Which of 13 crystals of space group P-6m2 has a longitudinal speed of sound of 2.724 km/s, within 0.200 km/s? The longitudinal speed of sound is calculated with MACE-MPA-0 in MACE 0.3.16, one candidate at a time.

Previous calculations supply the volume per atom for all candidates. They are collected in the following table.

| candidate | volume per atom (Å³) |
|---|---|
| Nb4WC2N3 | 10.936 |
| TaNb5N6 | 10.860 |
| Zr2HfTaN4 | 11.626 |
| Mn2Co2SiGe | 11.960 |
| Zr2TaNbN4 | 11.386 |
| ZnIn2GeO6 | 12.502 |
| Mn6PdIr | 12.505 |
| InAgSn2 | 27.068 |
| NdGaGe | 22.230 |
| AlInP2 | 22.490 |
| ZrHfW2N4 | 10.970 |
| AlGaIn2Se6 | 25.249 |
| In2CdGeO6 | 13.818 |

Earlier results for crystals of space group P-6m2 show that those with a larger volume per atom mostly have a lower longitudinal speed of sound. This guides the choice of the next candidate.

We start with Nb4WC2N3 and obtain 7.979 km/s. This is too high, so the next candidate has a larger volume per atom: InAgSn2, at 27.068 Å³. It gives 2.731 km/s. This is the crystal sought. It was found after two runs.